Which pressure gives VW4N5 (I4/m) a lattice parameter a of 6.875 Å, within 0.002 Å? Runs with MACE-MPA-0 in MACE 0.3.16 settle it. Runs can be done only at 0, 1.5, 3 and 4.5 GPa.

The first run, at 4.5 GPa, gives 6.838 Å.

The current result is too low. Because pressure usually shortens the lattice parameters, the step goes to 3 GPa. It gives 6.850 Å.

A linear estimate based on the last two runs gives about -0.1 GPa. The closest setting available is 0 GPa, with 6.875 Å.

That meets the target 6.875 Å within the tolerance. Search complete after three runs.